**Search over pressure for a target minimum optical phonon frequency of NbN (WC type)**

Runs with PBE in VASP were carried out on NbN (WC type) to find the pressure that gives a minimum optical phonon frequency of 518.82 cm⁻¹, within 1.00 cm⁻¹. The choice of setting is confined to 0, 2.5, 5 and 10 GPa, as runs cannot be performed anywhere else.

A first run was made at 0 GPa, giving 505.38 cm⁻¹.

As the value from the first run, made at the edge of the available settings, was too low, only settings on one side are left to be considered. The run with 5 GPa gives 518.97 cm⁻¹.

The tolerance is met, so the search is ended here.

The setting that would give exactly 518.82 cm⁻¹ is estimated at about 4.94 GPa by interpolation between the runs.